A maximum zone-centre phonon frequency without LO shift of 198.5 cm⁻¹, within 20.0 cm⁻¹, is wanted from one of 12 crystals that contain titanium. Calculations with PET-OMat-S in UPET test the candidates one after another. The volume per atom of every candidate is known from earlier calculations. The table lists them.

| candidate | structure | volume per atom (Å³) |
|---|---|---|
| Sr2TiSnO6 | Fm-3m | 13.08 |
| Ti3In | Cu3Au type | 18.08 |
| Hf2TiMoN4 | I4/mmm | 10.84 |
| Ti2AlRu | P4/mmm | 15.36 |
| TiNbS4 | I4_1/a | 19.08 |
| TiTaCrN3 | P-3m1 | 9.71 |
| Ti4HCl | P2/m | 14.33 |
| Ti2Co | antifluorite | 16.17 |
| Ti4Al7Pt | Pmmm | 15.77 |
| Ti2Al5Pt | P2 | 15.92 |
| TiAlCoPt | Pmmm | 13.99 |
| TiTaNb2 | P4mm | 17.98 |

In crystals that contain titanium, a larger volume per atom tends to come with a lower maximum zone-centre phonon frequency without LO shift. Earlier results show this, and it steers the next pick. Starting with TiAlCoPt, we obtain 355.1 cm⁻¹. The result exceeds the target, so a larger volume per atom is needed. Ti2Co has 16.17 Å³ and gives 269.6 cm⁻¹. The last two results, joined by a straight line, point to a volume per atom of about 17.98 Å³. Nearest among the remaining crystals is TiTaNb2, with 17.98 Å³. Its result is 207.9 cm⁻¹. This crystal fits. No further candidate is needed.